**Searching crystals that contain tellurium for a target band gap**

We calculate the band gap of 12 crystals that contain tellurium one by one with LDA in Elk until one reaches 1.321 eV within 0.070 eV. Before these calculations, the crystal structures are relaxed with PBEsol. The mean atomic mass of each candidate is already known and appears in the following table.

| candidate | structure | mean atomic mass (u) |
|---|---|---|
| MgTe | wurtzite | 76.0 |
| ZnCd3Te4 | P-43m | 114.1 |
| Zn4Te3Se | P-43m | 90.4 |
| HgTe | I-4m2 | 164.1 |
| CaTe | rock salt | 83.8 |
| ZnCdTeSe | Pmm2 | 96.1 |
| GeTe | rock salt | 100.1 |
| Cd2TeSe | P-4m2 | 107.8 |
| HgTe | P3_221 | 164.1 |
| AgInTe2 | P3m1 | 119.5 |
| Li3NbTe2S2 | Cmm2 | 54.1 |
| HgTe | zinc blende | 164.1 |

Earlier results establish a rule that holds for crystals that contain tellurium: as the mean atomic mass rises, the band gap mostly falls. This rule steers the search.

1. The first candidate is Cd2TeSe, and its band gap comes out as 0.255 eV.
2. Since the result is too low, the next candidate has a lower mean atomic mass. We choose MgTe (76.0 u) and obtain 2.279 eV.
3. A straight line through the last two results puts the target at a mean atomic mass of about 91.1 u. Of the remaining candidates, Zn4Te3Se comes closest, with 90.4 u, and gives 0.898 eV.
4. From a linear estimate through the last two results, the target lies at a mean atomic mass of about 86.0 u. The closest remaining crystal, CaTe (83.8 u), gives 1.336 eV.

This crystal is the one the search looks for, so it ends here.